I ran optB88-vdW in CP2K 2026.2 to find the biaxial strain in the (11-20) plane at which TaNbN2 (P-3m1) reaches a density of 11.189 g/cm³. The tolerance was 0.020 g/cm³. I can only run it at -0.75, 0, +0.75 and +1.5 %.

Starting at 0 %, I got 11.412 g/cm³. Right now the value is too high. Since stretching a crystal usually lowers its density, I moved to +1.5 %. The value there is 11.200 g/cm³. That is within the tolerance, so the search stops here.